Target: an in-plane stress of -1.7 GPa for AlAs (zinc blende), within 0.2 GPa. The biaxial strain in the (001) plane is varied. Runs use PBE in VASP. Runs are available only at -1.5, -0.75, +0.75 and +1.5 %.

The search starts at -0.75 %. The result is -0.8 GPa. The value so far is too high. Since more stretching needs more tensile stress, the next setting is -1.5 %. It gives -1.7 GPa. That is close enough to -1.7 GPa. Search done after two runs.